The task in this exercise is to find the biaxial strain in the (001) plane that brings the in-plane stress of Nd2CuO4 (I4/mmm) to -3.0 GPa, to within 0.6 GPa, using r2SCAN as implemented in the unnamed code. Calculations are available only at the following settings: -1.5, -0.75, +0.75 and +1.5 %.

Starting at +0.75 %, the calculation yields 2.9 GPa.

Recall that more stretching needs more tensile stress. The value so far being too high, the next run takes -0.75 %, and the result is -3.1 GPa.

With this result inside the tolerance, the search ends after two runs.